# Finding the strain along [0001] under uniaxial stress at which K2PdC2 (P-3m1) reaches a target band gap

The aim here is to find the strain along [0001] under uniaxial stress at which the band gap of K2PdC2 (P-3m1) equals 1.703 eV to within 0.010 eV. The calculations use rSCAN as implemented in GPAW. Calculations are available only at -1.2, 0, +1.2 and +2.4 %.

The first run, at -1.2 %, gives 1.485 eV. A value that is too low at the extreme setting of the range leaves only one direction open. The search continued with 0 % and obtained 1.559 eV.

A linear estimate from the last two runs places the target near +2.3 %. The closest setting that can be used is +2.4 %, and it yields 1.699 eV. This lies within the tolerance, and the search ends after three runs.